# Pressure needed for a chosen mean nearest-neighbour distance in FeSi (P2_13)

Target: a mean nearest-neighbour distance of 2.248 Å for FeSi (P2_13), within 0.002 Å. I vary the pressure and calculate with PET-OMAD-S, using UPET. I have no settings other than 0, 4, 8, 12 and 16 GPa to work with.

At 0 GPa the result is 2.256 Å.

The value so far is too high. Since pressure usually brings the atoms closer together, I moved to 8 GPa, which gave 2.238 Å.

From a straight line through the last two runs: about 3.6 GPa. Next run at 4 GPa, the closest I can use. Result: 2.247 Å.

This is close enough to 2.248 Å. The search ends after three runs.

The table lists every run so far, in the order of execution.

```
pressure (GPa)	mean nearest-neighbour distance (Å)
0	2.256
8	2.238
4	2.247
```